**Identification of a crystal of prescribed elastic constant C44 among crystals of the Cu3Au type that contain platinum**

An elastic constant C44 of 87 GPa, within 3 GPa, was sought among 10 crystals of the Cu3Au type that contain platinum by calculating one candidate at a time with SevenNet-l3i5 in SevenNet 0.13.0. Values of the formation energy, obtained in earlier calculations, are available for all candidates and are listed below.

| candidate | formation energy (eV/atom) |
|---|---|
| GaPt3 | −0.45 |
| Pt3Sn | −0.40 |
| ZrPt3 | −1.02 |
| MnPt3 | −0.36 |
| Pd3Pt | −0.03 |
| Mn3Pt | −0.03 |
| PtW3 | −0.03 |
| Co3Pt | −0.08 |
| Fe3Pt | −0.15 |
| Cu3Pt | −0.17 |

Among crystals of the Cu3Au type that contain platinum, a higher formation energy has been found in earlier results to go mostly with a higher elastic constant C44, and the choice of candidates was guided accordingly.

1. The calculation for GaPt3, taken first, gave 68 GPa.
2. A crystal with a higher formation energy was needed after this low value, and Cu3Pt, at −0.17 eV/atom, was calculated, giving 85 GPa.

The search was accordingly concluded, this crystal being the one that was looked for.